To find the biaxial strain in the (001) plane at which Co2NiPdGe4 (Pm) has a mean nearest-neighbour distance of 2.3454 Å (within 0.0005 Å), I ran a series of PET-MAD-S 1.6 calculations in UPET 0.3.1. The available settings are limited to -0.75, 0, +0.75 and +1.5 %, so the answer has to be taken from among these.

At 0 %, the calculation gives 2.3494 Å. Because stretching a crystal usually moves its atoms apart, and the current value is too high, the appropriate next step is −0.75 %. The run there gives 2.3456 Å. With the result inside the tolerance, the search stops at this point.